Using VASP at the PBE+D3(BJ) level, we calculate the volume per atom of 16 crystals of space group Cm one at a time until a value of 18.48 Å³, within 0.50 Å³, is found.

The table below lists the previously known mean atomic mass of each candidate.

```
candidate      mean atomic mass (u)
TaBiSe2S2                    102.00
AlInSe3                       75.74
Nb2PdSe3S3                    69.48
Hf2TaSe4S2                   101.99
ZrNbMo4S12                    52.93
NbW3Se3S5                     86.80
Hf2SiGeTe8                   123.21
InBi2SbTe4Se2                132.29
ZrMo2S6                       52.83
TaNb3TeS7                     67.64
ZrHf2SeS5                     76.39
InBiSb2Te6                   133.29
W3MoSe2S6                     83.15
Ta2PdTeSeS4                   89.24
AlGa4InSe3S3                  62.82
BiSb3S6                       76.66
```

Previous results for crystals of space group Cm reveal a positive correlation: those with a higher mean atomic mass mostly exhibit a larger volume per atom. This informs the order of evaluation.

For the first candidate, Ta2PdTeSeS4, the calculated volume per atom is 20.29 Å³. As this exceeds the target, a crystal with a lower mean atomic mass is chosen next: BiSb3S6, with 76.66 u, which gives 24.17 Å³. The result for BiSb3S6 moved away from the target, contrary to the rule of thumb, indicating that the mean atomic mass alone does not determine the outcome. The search therefore continues. Since the result lies above the target, the next candidate should have a lower mean atomic mass. The choice is ZrMo2S6 (52.83 u), giving 18.26 Å³. The result agrees with 18.48 Å³ within the tolerance, so this crystal is the one sought.